Among 15 point defects in crystals that contain aluminium, a crystal with a substitution energy of 2.01 eV, within 0.08 eV, was sought. Candidates were calculated one after another with BEEF-vdW in VASP 6.6.1. The change in volume per atom of each candidate was already known from earlier calculations and is listed below.

\begin{tabular}{lrrr}
\hline
candidate & crystal structure & defect & change in volume (\%) \\
\hline
Al3Pt2 & P-3m1 & In-doped, cell of 45 atoms & 1.27 \\
TiAlCu2 & Heusler & Cd-doped, cell of 32 atoms & 1.30 \\
MnAlCo2 & Heusler & Ir-doped, cell of 32 atoms & 1.48 \\
Al & fcc & Sb-doped, cell of 36 atoms & 2.22 \\
Al2Pt & antifluorite & Hg-doped, cell of 24 atoms & 2.25 \\
TiTaAl2 & P4/mmm & Ga-doped, cell of 32 atoms & -0.12 \\
NbAl5Ni2 & I4/mmm & Co-doped, cell of 32 atoms & -0.26 \\
AlCo2Si2 & P-3m1 & Ga-doped, cell of 45 atoms & 0.71 \\
AlCo & CsCl type & Ge-doped, cell of 32 atoms & 0.19 \\
NbAlCo2 & Heusler & Ni-doped, cell of 32 atoms & 0.23 \\
MgAl2O4 & Cmcm & S-doped, cell of 70 atoms & 2.47 \\
AlNi & CsCl type & Mg-doped, cell of 32 atoms & 2.45 \\
AlNi7 & Fm-3m & Zn-doped, cell of 32 atoms & 0.23 \\
Ti3AlC & Pm-3m & Zr-doped, cell of 40 atoms & 1.21 \\
AlRh & CsCl type & Co-doped, cell of 32 atoms & -0.79 \\
\hline
\end{tabular}

For point defects in crystals that contain aluminium, a larger change in volume per atom had mostly coincided with a higher substitution energy in earlier results, so candidates were selected with this in mind.

The calculation for Co-doped AlRh, the first candidate, gave 1.11 eV.

The result was too low. A candidate with a larger change in volume per atom was therefore chosen, Ga-doped TiTaAl2 at −0.12 %, and it gave 0.10 eV.

With Ga-doped TiTaAl2, the value moved further from the target, against expectation. This indicated that other factors besides the change in volume per atom played a part, and the search continued. To bring the value up, the search moved to a larger change in volume per atom: In-doped Al3Pt2, with 1.27 %, gave 1.44 eV.

From the last two results, a straight line suggested a change in volume per atom of about 1.86 %. Among those left, Sb-doped Al was nearest at 2.22 %, and its result was 1.14 eV.

Against the rule of thumb, the result for Sb-doped Al lay further from the target than before. The change in volume per atom therefore did not account for everything, and the search proceeded. Since the result was too low, the next candidate was chosen with a larger change in volume per atom. This was S-doped MgAl2O4 (2.47 %), which gave 5.74 eV.

Based on a linear estimate from the last two results, the target corresponded to a change in volume per atom of about 2.27 %. Next came Hg-doped Al2Pt, the nearest remaining candidate (2.25 %), which gave 1.98 eV.

This was the crystal that had been sought, and the search ended there.